### Choosing among crystals that contain oxygen by their densities

We search 10 crystals that contain oxygen for a density of 5.039 g/cm³, allowing 0.100 g/cm³. The candidates are calculated one after another with MACE-MPA-0, using MACE 0.3.16.

For all candidates, the mean atomic mass is known in advance:

```
candidate,structure,mean atomic mass (u)
LaAl3O6,R3,31.59
BaSrH3NO6,P-6,28.16
Ba4PbO5,I4/m,83.65
La3PrCl4O4,I4mm,63.62
BaHfCuO4,I4mm,63.34
Sr2NiMoO6,I4/m,42.59
SrCuSO,Pmmm,49.81
In2AgAuO4,P-6m2,74.81
ZnIn2O4,R3m,51.29
La2Lu2Y2O9,P3m1,63.30
```

Earlier results for crystals that contain oxygen show that those with a higher mean atomic mass mostly have a higher density. This guides the choice. The first candidate is La2Lu2Y2O9, with a density of 7.321 g/cm³. Too high. A lower mean atomic mass should help, so the next candidate is LaAl3O6, with a mean atomic mass of 31.59 u. It gives 5.088 g/cm³. Since this result lies within the tolerance, this crystal is the one sought.